Finding the right biaxial strain in its plane for a chosen film height in Zr2Hf2Se3S5 (single layer)

We look for the biaxial strain in its plane that gives Zr2Hf2Se3S5 (single layer) a film height of 3.210 Å, within 0.007 Å. Each run is a PBE calculation in GPAW. Runs were possible at a fixed set of settings only. These were -1.5, 0, +1.5 and +3 %.

The search begins at 0 %, with a result of 3.258 Å.

That is too high. One run does not show which way to go, so we try +1.5 %. It gives 3.211 Å.

This is close enough to the target of 3.210 Å. The search stops after two runs.